A search for a given density of states near the Fermi level among crystals of space group Pm

We search 11 crystals of space group Pm for a density of states near the Fermi level of 0.18 states/eV per atom, within 0.01 states/eV per atom, using PBE+D3(BJ) calculations in the unnamed code, one candidate after another.

The following table gives the mean atomic mass, which is known in advance for all candidates:

| candidate | mean atomic mass (u) |
|---|---|
| ZrTiTeSe3 | 83.93 |
| NbInSe2S2 | 71.63 |
| ReMoS4 | 68.40 |
| TaSnSe2S2 | 86.95 |
| In3SbTe3Se3 | 108.59 |
| HfPtTe2Se2 | 131.12 |
| NbSnSe2S2 | 72.28 |
| NbWS4 | 67.50 |
| TiSnSe3S | 72.59 |
| NbSeS | 67.98 |
| ZrTiTe2Se2 | 92.04 |

For crystals of space group Pm, the mean atomic mass and the density of states near the Fermi level mostly move in opposite directions in earlier results, with a higher mean atomic mass going with a lower density of states near the Fermi level. The choice below follows this.

Starting with NbSeS, the result is 0.79 states/eV per atom.

That is too high, so the next candidate should have a higher mean atomic mass: In3SbTe3Se3, with 108.59 u. It gives 0.18 states/eV per atom.

Here the search ends, since this is the crystal we wanted.